The density of CuWO4 (P-1) should come to 7.112 g/cm³, within 0.020 g/cm³. Runs with PBE in VASP 6.6.1 search for the biaxial strain in the (010) plane that gives it. Runs are possible only at -1.5, 0, +1.5 and +3 %.

The first run, at 0 %, gives 7.260 g/cm³. Because stretching a crystal usually lowers its density, a value that is too high points to +3 % as the next setting. It gives 6.971 g/cm³. From the last two runs, a straight line points to about +1.5 %. Running at the nearest setting, +1.5 %, gives 7.117 g/cm³. That is close enough to the target of 7.112 g/cm³, and the search stops after three runs.